### Screening of crystals that contain aluminium by minimum direct gap

The aim was to find which of 13 crystals that contain aluminium had a minimum direct gap of 2.599 eV, within 0.200 eV. The minimum direct gap was calculated with HSE06 in the unnamed code for one candidate at a time. The crystal structures had been relaxed beforehand with PBE. The candidates are listed below together with their mean atomic mass, which was known in advance.

\begin{tabular}{lrr}
\hline
candidate & structure & mean atomic mass (u) \\
\hline
ScAl2InO6 & P2\_1/c & 31 \\
Al2GaBiSb4 & P-4m2 & 102 \\
Al2Ga2As3P & R3m & 56 \\
Al2O3 & R-3c & 20 \\
InAlN2 & P4/nmm & 42 \\
Al6BiSb5 & P-4m2 & 82 \\
AlGaInAs3 & P3m1 & 73 \\
AlInCu2O4 & P-3m1 & 42 \\
AlGaIn2P4 & P3m1 & 56 \\
AlGaO3 & Cm & 29 \\
AlGa2N3 & P6\_3mc & 35 \\
Al3InO6 & R-3 & 29 \\
AlInO3 & R3c & 38 \\
\hline
\end{tabular}

Earlier results for crystals that contain aluminium showed that those with a higher mean atomic mass mostly had a smaller minimum direct gap, and this guided the choice of candidates.

Starting with ScAl2InO6, the calculation gave 3.474 eV.

The value lay above the target, so the search moved to a higher mean atomic mass. For InAlN2, with 42 u, the calculation gave 2.642 eV.

With this result the search was complete, as the crystal met the target.